I wanted to find out which of 10 crystals of space group P4/mbm had a maximum zone-centre phonon frequency without LO shift of 350.8 cm⁻¹, within 30.0 cm⁻¹. The candidates were calculated one at a time with PET-OMAD-S in UPET.

The table below lists the volume per atom of each candidate, taken from earlier calculations.

```
candidate  volume per atom (Å³)
Li2Ge5                    16.33
ReWO6                     13.35
Li2HCl                    13.49
LaB2C2                    11.45
Zr2TaGe2                  17.88
LiLa2Rh2                  22.23
SrHfO3                    13.47
Ta3B2                     12.39
WSe3                      35.03
Ta3Ga2                    16.20
```

Earlier results showed a trend for crystals of space group P4/mbm: those with a larger volume per atom mostly had a lower maximum zone-centre phonon frequency without LO shift. This guided which candidate was tried.

The first candidate was Li2HCl, with a calculated maximum zone-centre phonon frequency without LO shift of 889.5 cm⁻¹. To bring the value down, a candidate with a larger volume per atom was needed. The choice was LiLa2Rh2, at 22.23 Å³, and its result was 293.6 cm⁻¹. Because the result was too low, the search turned to a smaller volume per atom. Zr2TaGe2, with a volume per atom of 17.88 Å³, gave 274.2 cm⁻¹. The result for Zr2TaGe2 did not follow the rule of thumb and moved away from the target. Other factors besides the volume per atom must have played a part, and the search went on. Since the result was below the target, I moved to a smaller volume per atom and took Li2Ge5 (16.33 Å³). This gave 366.1 cm⁻¹. This identified the crystal that had been sought, so no more candidates were checked.